# Finding the pressure that gives HfSi3O8 (Fmm2) a chosen band gap

Which pressure yields a band gap of 4.955 eV (within 0.004 eV) for HfSi3O8 (Fmm2)? We answer with PBEsol calculations in VASP. The set of possible settings consists of 0, 1.5, 3 and 6 GPa and nothing in between.

The search begins at 0 GPa, which gives 4.923 eV. The first run uses the extreme setting and gives a value that is too low. Only settings on one side remain, so the search moves to 3 GPa, which gives 4.981 eV. The last two runs, joined by a straight line, reach the target near 1.7 GPa. The run at 1.5 GPa, the nearest setting, returns 4.955 eV. The result meets the target 4.955 eV within the tolerance, and we stop here after three runs.